We want to find the biaxial strain in the (0001) plane at which the minimum direct gap of GaBS2 (P-6m2) reaches 3.60 eV, within 0.04 eV. To answer this, we run HSE06@PBE calculations in GPAW 26.7.0. The crystal structures were not relaxed with the same method. That step had already been done with rev-vdW-DF2. Keep in mind that runs are possible at -2.4, -1.2, 0, +1.2 and +2.4 % and at no other settings.

We begin at -2.4 %, which gives 3.74 eV.

Too high at the first, end-of-range setting. That leaves settings on one side only. The next, 0 %, gives 3.46 eV.

By a linear estimate through the last two runs, the target lies near -1.2 %. The run at -1.2 %, the nearest available setting, gives 3.60 eV.

The result is within the tolerance of the target value, so no further runs are needed. In total the search took three runs.